**Setting the strain normal to the plane of MgZnCd4S6 (P3m1) by biaxial strain in the (10-10) plane**

We need the biaxial strain in the (10-10) plane that brings the strain normal to the plane of MgZnCd4S6 (P3m1) to 2.943 %, within 0.300 %. Runs are made with PET-MAD-S 1.6 in UPET. Runs are possible at -2.4, -1.2, +1.2 and +2.4 % only.

The first run is at +1.2 %. It gives -1.347 %. It is known that a crystal that is stretched in a plane usually gets thinner across it. The value is too low, so -1.2 % is the next setting. It gives 1.369 %. A linear estimate puts the target near -2.6 %. The run at -2.4 %, the nearest available, gives 2.753 %. This is within the tolerance. The search ends after three runs.